Which of 12 crystals of space group I-4m2 that contain tellurium has a mean nearest-neighbour distance of 3.14 Å, within 0.02 Å? The mean nearest-neighbour distance is calculated for one candidate at a time, with PET-MAD-S 1.6 in UPET. Already available for all candidates is the mean atomic mass, shown in the table.

| candidate | mean atomic mass (u) |
|---|---|
| Mg2HgTe2Se | 97.2 |
| In4Te2SeS | 103.2 |
| Cd3Hg2Te5 | 137.6 |
| ScGeBiTe4 | 119.6 |
| Mg2Cd3Te5 | 102.4 |
| Be5TeS4 | 30.1 |
| GaGeSbTe4 | 110.6 |
| InPbBiTe4 | 148.8 |
| MgZn4Te5 | 92.4 |
| Cd5TeSe2S2 | 91.2 |
| In2GeTe2S2 | 88.8 |
| PbBi2Te4 | 162.2 |

For crystals of space group I-4m2 that contain tellurium, earlier results suggest that the mean atomic mass and the mean nearest-neighbour distance tend to rise together. Candidates with a higher mean atomic mass are therefore expected to have a larger mean nearest-neighbour distance.

For Cd3Hg2Te5, the first candidate, the calculated mean nearest-neighbour distance is 2.84 Å.

To bring the value up, the search moves to a higher mean atomic mass. With 162.2 u, PbBi2Te4 is chosen, and it gives 3.13 Å.

This is the crystal that was sought, and no further candidates need to be checked.